## Protocol: the strain along [001] under uniaxial stress needed for a target uniaxial stress of Si (diamond)

Aim: the strain along [001] under uniaxial stress that brings the uniaxial stress of Si (diamond) to 1.9 GPa, within 0.4 GPa. Method: PBEsol in Quantum ESPRESSO. My calculations are restricted to the settings -3, -1.5, +1.5 and +3 %, so I cannot evaluate any value in between.

The first run, at +3 %, gives 3.8 GPa. So far the value is too high. It is known that more stretching needs more tensile stress. I therefore choose -1.5 % as the next setting and obtain -1.8 GPa. A straight line through the last two runs reaches the target at about +1.5 %. The nearest available setting is +1.5 %, which gives 1.9 GPa. That meets the target of 1.9 GPa within the tolerance, and the search ends after three runs.

The table below lists all runs described above, in the order in which I made them.

| strain (%) | uniaxial stress (GPa) |
|---|---|
| 3 | 3.8 |
| -1.5 | -1.8 |
| 1.5 | 1.9 |